### The formation energy of Al3GaO6 (R3) as a function of share of Al replaced by Sc

Using PBE in Quantum ESPRESSO, we search for the share of Al replaced by Sc that gives Al3GaO6 (R3) a formation energy of -2.676 eV/atom, within a tolerance of 0.020 eV/atom. Calculations can be done at 0, 33.3, 66.7 and 100 % and at no other settings.

The first run, at 33.3 %, gives -2.770 eV/atom. That is too low, and one run cannot tell us which way to go, so we try 66.7 % next. It gives -2.915 eV/atom.

The last two runs, joined by a straight line, point to roughly 12 %. We take 0 %, the nearest option, which gives -2.672 eV/atom. That is within the tolerance, so the search ends here after three runs.

All runs so far, listed in the order they were done:

| share replaced (%) | formation energy (eV/atom) |
|---|---|
| 33.3 | -2.770 |
| 66.7 | -2.915 |
| 0 | -2.672 |